# Density of YTi2Si2 (P-3m1) as a function of share of Ti replaced by Cd

The aim is to find the share of Ti replaced by Cd at which YTi2Si2 (P-3m1) has a density of 5.1 g/cm³ to within 0.1 g/cm³. Each run is a PET-OMat-S calculation in UPET. No settings other than 0, 16.7, 50, 83.3 and 100 % can be run.

The search begins at 100 %, with a result of 5.5 g/cm³. Too high a value from the first run, made at the outermost setting, leaves one side to search. Running 50 % next yields 4.7 g/cm³. The last two runs, joined by a straight line, point to about 75 %. At 83.3 %, the nearest setting available, the result is 5.2 g/cm³. This is within the tolerance, so the search ends after three runs.